We look for the biaxial strain in the (0001) plane at which TaWN2 (P3m1) has a density of 13.184 g/cm³. A deviation of up to 0.020 g/cm³ is accepted. Each run is a PBEsol calculation with SIESTA 5.4.2. Runs are only possible at -1.6, -0.8, 0, +0.8 and +1.6 %.

At 0 %, the first calculation gives 13.302 g/cm³. The last result is too high. The relevant physics is that stretching a crystal usually lowers its density. +1.6 % lies on the side this suggests. Its result is 13.079 g/cm³. From a linear estimate, the target lies at about +0.85 %. We pick +0.8 %, the nearest available setting, and get 13.186 g/cm³. The result falls within the tolerance. The search is done, with three runs in total.

All runs from this page are collected here. They appear in the order they were made.

\begin{tabular}{lr}
\hline
strain (\%) & density (g/cm³) \\
\hline
0 & 13.302 \\
1.6 & 13.079 \\
0.8 & 13.186 \\
\hline
\end{tabular}